## Finding the pressure that gives NiPtRu2 (P2/m) a chosen mean nearest-neighbour distance

The aim is a mean nearest-neighbour distance of 2.6472 Å for NiPtRu2 (P2/m), within 0.0020 Å, and the setting to vary is the pressure. Each run is a PBE calculation in VASP 6.6.1. Keep in mind that the only settings I am able to compute are 0, 3, 6 and 12 GPa.

To start, I take 0 GPa and get 2.6658 Å. Since the value is too high and pressure usually brings the atoms closer together, I shift to 3 GPa. The result there is 2.6559 Å.

A straight line through the last two runs reaches the target at about 5.6 GPa. The nearest setting available is 6 GPa, which gives 2.6465 Å. This is close enough to the target of 2.6472 Å, and the search ends after three runs.